I looked for the biaxial strain in the (0001) plane at which the density of ZnSe (wurtzite) hits 5.368 g/cm³ (tolerance 0.008 g/cm³), using rSCAN in GPAW. Runs are only available at -0.75, 0, +0.75 and +1.5 %.

I started at +0.75 % and got 5.250 g/cm³. The value is too low, and since stretching a crystal usually lowers its density, the next run uses 0 %. It gives 5.307 g/cm³.

Drawing a straight line through the last two results gives about -0.80 %. At -0.75 %, the closest setting, the result is 5.364 g/cm³. That is within the tolerance, so the search stops here.